### Screening films with (001) faces that contain oxygen by electron affinity

This part looks for a crystal among 8 films with (001) faces that contain oxygen whose electron affinity is 3.1 eV, with a tolerance of 0.1 eV. Candidates are calculated one after the other with PBEsol, using SIESTA.

Earlier calculations give the band gap for every candidate, as shown in the following table.

| candidate | crystal structure | film | band gap (eV) |
|---|---|---|---|
| YNbO4(001) | P2/c | 5.3 Å | 4.04 |
| Ta2O5(001) | C2/c | 5.4 Å | 2.60 |
| SrMgO2(001) | Pnma | 5.4 Å | 2.83 |
| BaLaScHfO6(001) | – | 9 Å, Sc at the surface | 3.64 |
| LiGaO2(001) | I4_1/amd | 8.5 Å | 1.28 |
| ZrSiO4(001) | I4_1/a | 10.5 Å | 4.05 |
| CsReO4(001) | I4_1/amd | 14.7 Å | 4.09 |
| NaIO4(001) | I4_1/a | 8.8 Å | 1.68 |

Among films with (001) faces that contain oxygen, the electron affinity has mostly been found to decrease as the band gap becomes larger in earlier results, so this helped decide which candidate to try next.

1. Starting with ZrSiO4(001), the electron affinity comes out as 3.3 eV.
2. This is too high, so the next candidate has a larger band gap: CsReO4(001), with 4.09 eV. It gives 3.0 eV.

With this value inside the tolerance, this crystal is the one that was looked for.